The aim here is to find, among 12 crystals that contain sulfur, one with a band gap of 0.97 eV to within 0.20 eV. Each candidate gets its own PBE+D3(BJ) calculation in Quantum ESPRESSO, one after the other. Before these calculations, we relaxed all structures with PBE.

The mean atomic mass is already known for every candidate and is listed below.

```
candidate    structure  mean atomic mass (u)
Cd4TeSeS2           Pm                    90
Be4Se3S          P-43m                    38
CuS           P4_2/mmc                    48
Cd3HgSeS3           Pm                    89
Na2BiSbSeS3       Imm2                    69
CuSeS           Pmn2_1                    58
Li2SO4          P2_1/c                    16
BaCSNCl         P2_1/m                    46
Hg4TeSe2S         P3m1                   140
AlGaCu2S4          I-4                    44
GeS2             I-42d                    46
Au6TeSCl2           C2                   141
```

Previous calculations on crystals that contain sulfur show a pattern: where the mean atomic mass is higher, the band gap is mostly smaller. This steers our choice. The first candidate is Be4Se3S, and it gives 2.60 eV. To bring the value down to the target, we chose a crystal with a higher mean atomic mass, namely Na2BiSbSeS3 at 69 u. The result is 0.36 eV. From the last two points, a straight line suggests a mean atomic mass of about 61 u. We picked CuSeS, the closest remaining candidate at 58 u, and got 0.00 eV. The rule of thumb did not hold for CuSeS, whose result is further from the target. Other factors besides the mean atomic mass play a part, so we keep going. To bring the value up to the target, we chose a crystal with a lower mean atomic mass, namely AlGaCu2S4 at 44 u. The result is 1.01 eV. With that, we have found the crystal we wanted, and no further candidates need checking.